# Searching crystals that contain magnesium for a target minimum direct gap

Among 12 crystals that contain magnesium, I search for a minimum direct gap of 4.149 eV within 0.200 eV, using PBEsol in CP2K for one candidate after another. All structures come from an earlier relaxation with PBE.

The table gives the known mean atomic mass of each candidate.

| candidate | mean atomic mass (u) |
|---|---|
| BaMgC2O6 (R-3c) | 28.17 |
| MgZrAl2O6 (R32) | 26.55 |
| Mg5ZnO6 (C2/m) | 23.57 |
| MgSn2O3 (P2_1/m) | 51.62 |
| MgTi2CdO6 (R3) | 32.84 |
| MgMn2Se3 (Cmcm) | 61.85 |
| Mg2TiSiO6 (R3) | 22.06 |
| MgCd2Se3 (P6_3mc) | 81.01 |
| MgTa2O6 (P4_2/mnm) | 53.58 |
| MgZnO2 (Pmn2_1) | 30.42 |
| MgSiO3 (C2/m) | 20.08 |
| Mg2ZrSiO6 (R3) | 26.39 |

For crystals that contain magnesium, a higher mean atomic mass has mostly gone with a smaller minimum direct gap in earlier results, and this guided my choice.

Starting with Mg2ZrSiO6, I obtain a minimum direct gap of 4.657 eV. The result is too high. I move to a higher mean atomic mass and try MgZnO2 (30.42 u), which gives 1.480 eV. The last two results, joined by a straight line, suggest a mean atomic mass of about 27.03 u. I take MgZrAl2O6 (26.55 u) as the nearest candidate left and get 3.757 eV. The search ends here with no match. Judging by what I have computed and by the rule I followed, the mean atomic mass should lie between 26.39 u and 26.55 u. Among the candidates I have not yet tried, none lies there. Of all the crystals I did compute, MgZrAl2O6 came closest, with 3.757 eV.